Calculations with rev-vdW-DF2 in VASP 6.6.1 serve to find the biaxial strain in the (0001) plane that brings the volume per atom of GeBi4Te7 (P-3m1) to 34.267 Å³, to within 0.090 Å³. Calculations are available only at -3, -1.5, 0, +1.5 and +3 %, so the answer must be chosen from these settings.

In the first run, at 0 %, the value obtained is 33.347 Å³.

The value so far is too low. Since stretching a crystal usually gives it more volume, the next run uses +1.5 %, which gives 33.795 Å³.

From a linear estimate based on the last two runs, the target should lie near +3.1 %. The run at +3 %, the nearest available setting, gives 34.224 Å³.

This meets the target of 34.267 Å³ within the tolerance, and no further runs are needed.

A complete list of the runs, in the order they were made, appears in the table below.

\begin{tabular}{lr}
\hline
strain (\%) & volume per atom (Å³) \\
\hline
0 & 33.347 \\
1.5 & 33.795 \\
3 & 34.224 \\
\hline
\end{tabular}